Tuning the maximum zone-centre phonon frequency without LO shift of CdS (wurtzite) by biaxial strain in the (10-10) plane

We determine the biaxial strain in the (10-10) plane for which the maximum zone-centre phonon frequency without LO shift of CdS (wurtzite) comes to 301.3 cm⁻¹, within 0.6 cm⁻¹, by a sequence of calculations with PBEsol in GPAW 26.7.0. At settings other than -1, 0, +1 and +2 %, no runs could be done.

The first run, at 0 %, gives 297.7 cm⁻¹.
This value is too low. Since a single run does not indicate in which direction to proceed, a second run is made at +2 %. It gives 289.0 cm⁻¹.
A straight line through the last two runs reaches the target at about −0.8 %. The nearest available setting is −1 %, which gives 301.4 cm⁻¹.
The result therefore agrees with the target of 301.3 cm⁻¹ within the tolerance, and no further run is needed.